The task is to find, among 10 crystals of space group C2/m, one whose shear modulus is 15.8 GPa, within 0.7 GPa. I calculate candidates one by one with PET-MAD-S 1.6+D3(BJ) in UPET 0.3.1. We already have the formation energy for every candidate from earlier calculations. They are:

```
candidate   formation energy (eV/atom)
Sb2Te2Se                         −0.18
BaSrCa4F12                       −4.26
Bi4Sb2Te9                        −0.25
HfPtS4                           −1.12
HfPtSe4                          −0.97
AgBiCl4                          −1.00
Li2ScBiS4                        −1.53
Sc4GaN5                          −1.88
TiSn4S10                         −0.78
Bi4Te2Se3S                       −0.42
```

For crystals of space group C2/m, earlier results show the shear modulus mostly falling as the formation energy rises. I use this to pick the next candidate.

My first calculation is for TiSn4S10 and gives 22.4 GPa. The value is too high. Next is Bi4Te2Se3S, with a higher formation energy of −0.42 eV/atom, and it gives 19.3 GPa. Too high, so I move to a higher formation energy. Bi4Sb2Te9 has −0.25 eV/atom and comes out at 15.5 GPa. Bi4Sb2Te9 comes out at 15.5 GPa, close enough to 15.8 GPa, after three runs.